**Searching among crystals of space group P3m1 that contain ruthenium for a given volume per atom**

The problem is to find which of 9 crystals of space group P3m1 that contain ruthenium has a volume per atom of 12.8 Å³, within 0.1 Å³. The volume per atom is calculated with PBEsol in VASP 6.6.1, for one candidate at a time. Each candidate's mean atomic mass is known already, and the table below lists it.

| candidate | mean atomic mass (u) |
|---|---|
| Co8NiRu | 63.1 |
| NbCo3Ru2 | 78.6 |
| Ir3Ru7 | 128.4 |
| CoNiRu | 72.9 |
| Al3NiIrRu | 72.2 |
| CoIrRu | 117.4 |
| CoNi2Ru | 69.3 |
| Co5Ru3 | 74.7 |
| Ir3Ru4 | 140.1 |

Among crystals of space group P3m1 that contain ruthenium, a higher mean atomic mass has mostly gone together with a larger volume per atom in earlier results. We use this tendency to choose among the candidates.

1. For Ir3Ru4, the first candidate, the volume per atom is found to be 13.7 Å³.
2. This is too high, so a crystal with a lower mean atomic mass is taken next: CoIrRu, with a mean atomic mass of 117.4 u. It gives 12.8 Å³.

The result matches the target of 12.8 Å³ within the tolerance, so this is the crystal we were looking for.